# Searching crystals of space group P2/m for a chosen density

One by one, 12 crystals of space group P2/m are calculated with PBE in the unnamed code, with the goal of finding a density of 5.4 g/cm³ within 0.2 g/cm³.

We start from the mean atomic mass of the candidates, which is known and listed here.

```
candidate,mean atomic mass (u)
Si2Te3,87.79
ZnS4,38.72
Sb5P2,95.82
AlGeSbH2,44.68
In8H,102.17
TiPdSe4,78.36
C,12.01
GaBiSe4,99.10
Al,26.98
NbRu,96.99
SrMgTa3Sb,129.42
Se,78.97
```

Within crystals of space group P2/m, earlier results link a higher mean atomic mass to a higher density in most cases, which offers a guide for the search. We begin with NbRu, for which the calculation gives 10.1 g/cm³. This is too high, so a crystal with a lower mean atomic mass is chosen next: Al, with a mean atomic mass of 26.98 u. It gives 2.7 g/cm³. A linear estimate from the last two results suggests a mean atomic mass near 52.52 u. The closest remaining candidate is AlGeSbH2, with 44.68 u, which yields 4.3 g/cm³. Being below the target, this result leads us to TiPdSe4, which has a higher mean atomic mass of 78.36 u. The calculation returns 5.3 g/cm³. That crystal meets the target within the tolerance, so the search concludes here, having taken four runs.